The search concerns Cu (fcc): which pressure gives a product of resistivity and mean free path of 6.494 ×10⁻¹⁶ Ω m², within 0.005 ×10⁻¹⁶ Ω m²? It is carried out with PBE in Elk 10.4.9. The geometries used here come from an earlier relaxation with PBEsol. Only the settings 0, 1.5, 3 and 4.5 GPa can be used for runs.

At 0 GPa, the first result is 6.527 ×10⁻¹⁶ Ω m². An extreme setting was used first and produced a result above the target. Only one side of the range is left to search. 3 GPa gave 6.454 ×10⁻¹⁶ Ω m².

The last two runs, joined by a straight line, point to about 1.4 GPa. At 1.5 GPa, the nearest available, 6.491 ×10⁻¹⁶ Ω m² is obtained. The target of 6.494 ×10⁻¹⁶ Ω m² is met within the tolerance. The search is complete after three runs.

All runs described above are listed below in the order in which they were made.

| pressure (GPa) | resistivity × mean free path (×10⁻¹⁶ Ω m²) |
|---|---|
| 0 | 6.527 |
| 3 | 6.454 |
| 1.5 | 6.491 |